A wanted transverse speed of sound and where to find it among crystals of space group Amm2

The question is which of 12 crystals of space group Amm2 has a transverse speed of sound of 3.77 km/s within 0.05 km/s. To answer it, we calculate the transverse speed of sound with MACE-MPA-0 in MACE, taking the candidates one by one.

For each candidate the mean atomic mass is already known, as the following table shows.

| candidate | mean atomic mass (u) |
|---|---|
| Ta3V2N5 | 71 |
| CoRh | 81 |
| Ba2Na3SrP3 | 58 |
| Co3PtSi2Ge2 | 72 |
| TaV2CN2 | 54 |
| KHf2BiO6 | 70 |
| TiNi5Si2B | 45 |
| Ga12Co3Ir | 75 |
| Ti4Ta4CN7 | 64 |
| Ti3Co2NiSi3 | 45 |
| Ga12CoIr3 | 92 |
| Sc2ZrRu3P3 | 64 |

Earlier results for crystals of space group Amm2 show that those with a higher mean atomic mass mostly have a lower transverse speed of sound, and this guides our choice among the candidates.

1. Beginning with Co3PtSi2Ge2, we find a transverse speed of sound of 2.36 km/s.
2. Since the value is too low, the search turns to a lower mean atomic mass, choosing Ti3Co2NiSi3 (45 u). It gives 3.79 km/s.

The result lies close enough to the target of 3.77 km/s, and this crystal is therefore the one sought.